The question is at which biaxial strain in the (001) plane the strain normal to the plane of Na2CaOF2 (P4/mmm) reaches 0.38 %, within 0.04 %. I answered it with PBE calculations in Quantum ESPRESSO 7.5. Runs are only possible at -1, -0.5, +0.5 and +1 %, so I'll stick to those.

First I tried +0.5 %. That gives −0.19 %.

The current value is too low. I went to −1 % because a crystal that is stretched in a plane usually gets thinner across it, and that run returned 0.38 %. That is within the tolerance, so I stopped there.